### Matching a target volume per atom within a set of crystals of four elements

Our question is which of 10 crystals of four elements has a volume per atom of 12.427 Å³, allowing a tolerance of 0.200 Å³. We calculate the volume per atom with GFN1-xTB in tblite, one candidate after another.

We already know the mean atomic mass for all candidates, and it is listed below.

| candidate | mean atomic mass (u) |
|---|---|
| Ga2In3As2P3 (Imm2) | 72.67 |
| Al6SbAs3P2 (Cm) | 47.53 |
| Al2In2BP5 (Cm) | 44.93 |
| AlGa2In2P5 (C222) | 55.09 |
| Al3Ga2SbP4 (Cm) | 46.60 |
| Al3In3AsP5 (Pmm2) | 54.60 |
| GaB5As2N4 (Amm2) | 27.47 |
| Al5AsP3N (Cm) | 31.68 |
| Si3Ge4Sn2C (R3m) | 62.42 |
| In7SbAs5P (R3m) | 95.08 |

We can let earlier results guide the search. Among crystals of four elements, those with a higher mean atomic mass have mostly also shown a larger volume per atom.

Our first choice is Ga2In3As2P3. Its volume per atom turns out to be 24.762 Å³.

The result is too high. Following our rule, we turn to Al5AsP3N, which has a lower mean atomic mass of 31.68 u, and obtain 19.423 Å³.

To bring the value down toward the target, we pick a crystal with a lower mean atomic mass, namely GaB5As2N4 with 27.47 u. It yields 12.430 Å³.

That is close enough to 12.427 Å³, which makes this crystal the one we wanted. We needed three runs to find it.